The aim is to find the pressure at which the mean nearest-neighbour distance of LiAlSi (half-Heusler) reaches 2.4809 Å, within 0.0050 Å. Calculations with PBEsol in GPAW answer this. Runs could be carried out at 0, 2.5, 5, 7.5 and 10 GPa and at no other setting.

The initial setting is 0 GPa. It gives 2.5605 Å.

The value obtained so far was too high. It is known that pressure usually brings the atoms closer together. The next run therefore used 5 GPa, on the side this points to. It gave 2.5042 Å.

A linear estimate puts the target at roughly 7.1 GPa. The nearest setting, 7.5 GPa, gives 2.4811 Å.

The result meets the target of 2.4809 Å within the tolerance. No further run is needed, and the search ends after three runs.

The table that follows records each run in the sequence in which it was performed.

```
pressure (GPa),mean nearest-neighbour distance (Å)
0,2.5605
5,2.5042
7.5,2.4811
```